Search among 11 crystals of space group Cmmm for a density of 8.5 g/cm³, within 0.4 g/cm³. Each density is calculated separately, with PW91 in SIESTA.

The mean atomic mass of each candidate is already known:

```
candidate  mean atomic mass (u)
Ta3O7F                    61.26
NbPF                      47.63
VPF                       33.64
CuSbF4                    43.55
TiTaN                     80.94
CuPt                     129.31
VAlO4                     23.65
W3Mo                     161.87
NbRuO4                    43.00
Ni3Pt                     92.79
TaPF                      76.97
```

The choice rests on earlier results for crystals of space group Cmmm. In these, the mean atomic mass and the density mostly rise together.

For Ni3Pt, the first candidate, the calculation gives 12.5 g/cm³.

The last result is too high. So a crystal with a lower mean atomic mass is next: Ta3O7F, with 61.26 u. It gives 8.3 g/cm³.

That is close enough to 8.5 g/cm³. This crystal is the answer.